We search 12 crystals of space group P-43m for a density of 7.07 g/cm³, with a tolerance of 0.10 g/cm³, calculating one candidate at a time with MACE-MPA-0 in MACE.

We already know the mean atomic mass of all the candidates. The values are listed below.

```
candidate	mean atomic mass (u)
MgCd3Se4	84.7
Ga4AsP3	55.8
Fe4N	47.5
TaNbTl6Se8	133.2
TiSi3O8	21.7
Hf4CoIr3Sb4	153.0
Ga4AsN3	49.5
Zn4S3O	46.7
Li4Zn4AsP3	38.1
Al4AsP3	34.5
B4AsP3	26.4
In4AsP3	78.4
```

In earlier results for crystals of space group P-43m, crystals with a higher mean atomic mass have usually had a higher density. The search makes use of this trend.

Our first candidate, Hf4CoIr3Sb4, gives 12.39 g/cm³.

The value lies above the target, and the next choice is therefore Ga4AsP3, with a lower mean atomic mass of 55.8 u. Its result is 4.30 g/cm³.

A straight line through the last two results puts the target at a mean atomic mass of about 89.1 u. Of the remaining candidates, MgCd3Se4 comes nearest (84.7 u), and it gives 4.78 g/cm³.

The result is below the target, so we move to a crystal with a higher mean atomic mass. We choose TaNbTl6Se8 (133.2 u), which gives 7.11 g/cm³.

This is the crystal we were looking for, so the search stops here.